For W2MoSi6 (C222), the biaxial strain in the (010) plane is sought at which the mean nearest-neighbour distance equals 2.5351 Å within a tolerance of 0.0020 Å. The calculations are done with PET-MAD-S 1.6 in UPET. Runs are possible at -1, -0.5, 0, +0.5 and +1 %, and at no intermediate or other setting.

A first run is made at 0 %. It gives 2.5578 Å.
The current value is too high. It is known that stretching a crystal usually moves its atoms apart, so the search continues with -1 %, which yields 2.5346 Å.
This result is acceptable within the tolerance, which ends the search.
By interpolation between the runs, a value of exactly 2.5351 Å corresponds to about -0.978 %.